# Finding the shear strain between [100] and [001] that gives HgPd (P4/mmm) the mean nearest-neighbour distance we want

We run VASP with r2SCAN on HgPd (P4/mmm) and change the shear strain between [100] and [001] until the mean nearest-neighbour distance lands on 2.8271 Å, within 0.0020 Å. The runs are limited to 0, +1.5, +3 and +4.5 %, and nothing in between.

Our first try is at 0 %, and it comes out at 2.8713 Å. Starting at an end of the range, we get a value that is too high. That leaves one direction to search in. +1.5 % comes next and gives 2.8560 Å. If we draw a straight line through the last two points, it reaches the target near +4.3 %. We run the closest available setting, +4.5 %, and get 2.8260 Å. That falls inside the tolerance around the target, and we are done after three runs.